Using MACE-MPA-0 in MACE, we calculate the change in volume per atom of 15 chlorine-doped crystals one at a time until one comes to 4.58 %, within 0.20 %.

The distance to the site's neighbours of each candidate is known from earlier calculations and is listed below.

```
candidate,crystal structure,defect,mean distance to neighbours (Å)
CdCuAgSiS4,I-4,"Cl-doped, cell of 32 atoms",2.8973
ZnAlInSe4,I-4,"Cl-doped, cell of 35 atoms",2.7701
LaB4C2,Amm2,"Cl-doped, cell of 28 atoms",2.5973
CsOs2O6,Fd-3m,"Cl-doped, cell of 36 atoms",2.4249
ZnHgTeS,R3m,"Cl-doped, cell of 32 atoms",2.9817
In2Cu2SeS3,C2,"Cl-doped, cell of 32 atoms",2.8383
Cu2ZnSnSe4,I-4,"Cl-doped, cell of 40 atoms",2.6479
PbO2,Pa-3,"Cl-doped, cell of 24 atoms",2.6279
BaBe3O4,P-62c,"Cl-doped, cell of 64 atoms",2.0822
MgHgTe2,I-42d,"Cl-doped, cell of 40 atoms",3.1582
Mg3Te2S,P3m1,"Cl-doped, cell of 24 atoms",2.8000
ZrHf7CN7,Cm,"Cl-doped, cell of 32 atoms",2.4639
BaTiO3,Cmm2,"Cl-doped, +2.4% biaxial strain in the (110) plane, cell of 30 atoms",2.3900
Ti3CN2,P-3m1,"Cl-doped, cell of 24 atoms",2.3679
RuS2,Pa-3,"Cl-doped, cell of 48 atoms",2.4464
```

Among chlorine-doped crystals, a larger distance to the site's neighbours has mostly gone together with a smaller change in volume per atom in earlier results, and we use this to choose.

For the first candidate, Cl-doped LaB4C2, the calculation gives 13.90 %. To bring the value down, we pick Cl-doped MgHgTe2, whose distance to the site's neighbours of 3.1582 Å is larger. This yields 0.55 %. A linear estimate based on the last two results suggests a distance to the site's neighbours of about 2.9889 Å. We therefore calculate Cl-doped ZnHgTeS, whose distance to the site's neighbours of 2.9817 Å is the nearest remaining, and find 1.61 %. To bring the value up, we pick Cl-doped Mg3Te2S, whose distance to the site's neighbours of 2.8000 Å is smaller. This yields -3.50 %. Contrary to the rule of thumb, Cl-doped Mg3Te2S takes us further from the target. The distance to the site's neighbours is clearly not the only factor, and the search goes on. To bring the value up, we pick Cl-doped PbO2, whose distance to the site's neighbours of 2.6279 Å is smaller. This yields 4.66 %. Since the result lies within the tolerance, this is the crystal sought and no further candidates need checking.